### Search over strain along [110] under uniaxial stress for a chosen minimum direct gap of BaTiO3 (P4mm)

This section searches for the strain along [110] under uniaxial stress at which BaTiO3 (P4mm) has a minimum direct gap of 2.108 eV, within 0.002 eV. The runs use LDA in Quantum ESPRESSO 7.5. The data set covers -2.4, -1.2, 0, +1.2 and +2.4 % and no intermediate settings.

The first run, at 0 %, gives 2.095 eV. One run cannot show the direction, and this one came out too low. The next run, at -1.2 %, gives 2.102 eV. Following a straight line through the last two points, the target should be reached near -2.2 %. At -2.4 %, the closest available setting, the result is 2.108 eV. That result is close enough to 2.108 eV, and the search stops after three runs.

The table below lists every run described above, in the order in which they were made.

```
strain (%),minimum direct gap (eV)
0,2.095
-1.2,2.102
-2.4,2.108
```